Which of 12 films that contain calcium has an ionisation energy of 5.171 eV, within 0.100 eV? The ionisation energy is calculated with HSE06 in the unnamed code, one candidate at a time. We start from known values. The band gap of each candidate has been calculated before, and the table shows the results.

```
candidate       crystal structure    film  band gap (eV)
Ca2SF2(11-20)               P-3m1   9.7 Å           3.93
Ca2Ge3O8(110)                C2/m   5.1 Å           4.87
CaWO4(101)                 I4_1/a   9.5 Å           6.05
CaMoO4(101)                I4_1/a   9.5 Å           5.38
CaCu2S2(11-20)              P-3m1  11.5 Å           2.26
Ca2SnO4(100)                 Pbam  14.3 Å           3.07
Ca2PN3(001)                  Cmce   5.6 Å           3.14
Ca2PtO4(100)                 Pbam  14.3 Å           1.61
CaF2(311)                fluorite  21.2 Å           7.60
CaO2(010)                    C2/c   8.9 Å           3.17
CaSnO3(11-20)                 R-3  11.0 Å           3.97
SrCa4O5(010)                 C2/m   5.1 Å           2.50
```

We can be guided by a trend seen before in films that contain calcium: those with a larger band gap mostly have a higher ionisation energy. For the first candidate, Ca2SnO4(100), we obtain an ionisation energy of 6.562 eV. Too high. We therefore choose Ca2PtO4(100), whose band gap is smaller (1.61 eV), and find 5.202 eV. The result fits the target of 5.171 eV, so this is the crystal we wanted. In all, the search took two runs.